Target elastic constant C13 in crystals of space group P3m1 that contain tin: candidate search

8 crystals of space group P3m1 that contain tin are candidates. Goal: elastic constant C13 26.93 GPa within 0.70 GPa. The elastic constant C13 of each is computed in turn with r2SCAN in VASP 6.6.1.

The formation energy of each candidate is known from earlier calculations:

| candidate | formation energy (eV/atom) |
|---|---|
| MgSnPbS3 | -0.8517 |
| MgSnPbSe3 | -0.8012 |
| SiSn | 0.1589 |
| SrAlSnH | -0.5492 |
| Si3Sn | 0.1573 |
| GeSn | 0.0943 |
| MgSnPbTe3 | -0.5613 |
| Sn3TeSeS | -0.3463 |

Among crystals of space group P3m1 that contain tin, a higher formation energy mostly goes with a lower elastic constant C13, according to earlier results. The search uses this.

Candidate 1, MgSnPbS3: elastic constant C13 47.19 GPa. Too high. Next is GeSn, with the higher formation energy of 0.0943 eV/atom, giving 27.11 GPa. This is the crystal that was sought. The search ends.